Searching crystals that contain aluminium for a target Young's modulus

We search 11 crystals that contain aluminium for one with a Young's modulus of 109.71 GPa within 10.00 GPa, calculating the Young's modulus with PET-OMat-S+D3(BJ) in UPET for one candidate at a time. Earlier calculations report the formation energy of all candidates, and the table below summarises these values.

| candidate | formation energy (eV/atom) |
|---|---|
| YAlIn2N4 (P1) | −0.76 |
| Al2GaInSbAsP2 (Cm) | −0.23 |
| ScAlN2 (C2) | −1.67 |
| AlGaIn2As4 (P-4m2) | −0.24 |
| Al3As2P (P6_3mc) | −0.45 |
| AlGa4N5 (Cm) | −0.80 |
| Sc2AlN3 (R3) | −1.71 |
| ZnAl2Se4 (I-4) | −0.80 |
| Sc5AlN6 (P2/m) | −1.96 |
| GaAlP2 (R3m) | −0.49 |
| AlGa3In2N6 (P31m) | −0.55 |

We rely on earlier results for crystals that contain aluminium, in which a higher formation energy mostly accompanies a lower Young's modulus, to select among the candidates.

For Sc5AlN6, the first candidate, we obtain a Young's modulus of 375.27 GPa. Being above the target, this points to a crystal with a higher formation energy, and AlGa3In2N6, at −0.55 eV/atom, yields 220.99 GPa. The value exceeds the target, and we choose Al2GaInSbAsP2, whose formation energy is higher at −0.23 eV/atom. It gives 72.32 GPa. The last two results place the target at a formation energy of about −0.31 eV/atom on a straight line. Nearest among the remaining crystals is AlGaIn2As4 (−0.24 eV/atom), which gave 76.95 GPa. This is too low, so we turn to a crystal with a lower formation energy: Al3As2P, with −0.45 eV/atom, gives 105.47 GPa. With 105.47 GPa, Al3As2P satisfies the target of 109.71 GPa, and the search ends after five runs.